Let us find, among 11 crystals that contain cobalt, one whose transverse speed of sound is 3.72 km/s within 0.05 km/s. We calculate the candidates one by one with MACE-MPA-0 in MACE. To guide the choice, we use the mean atomic mass, which is known for all candidates:

```
candidate     structure  mean atomic mass (u)
Fe2CoNi            P2/m                 57.33
TiAlCo2          P4/mmm                 48.18
Co3Pd2             C2/m                 77.93
Al2CoNi         Heusler                 42.90
Mn3GaCo4       I4_1/amd                 58.78
Co2Ni3Si10         Immm                 38.32
TiAl2CoNi2         Amm2                 46.36
Co3Ni3PtW         P-4m2                 91.47
ZrHfCo4Si3Ge       Amm2                 66.23
AlCo2W           P4/mmm                 82.17
CoNiPt2            Pmmm                126.95
```

For crystals that contain cobalt, earlier results show the mean atomic mass and the transverse speed of sound mostly moving in opposite directions, so a higher mean atomic mass suggests a lower transverse speed of sound. That guides our choice.

First up is AlCo2W, with a result of 3.34 km/s.

Since the result is too low, Mn3GaCo4 comes next. Its mean atomic mass of 58.78 u is lower. The calculation gives 3.48 km/s.

This is too low, so a crystal with a lower mean atomic mass is chosen next: Al2CoNi, with a mean atomic mass of 42.90 u. It gives 3.71 km/s.

That matches the target of 3.72 km/s, so the search ends with this crystal.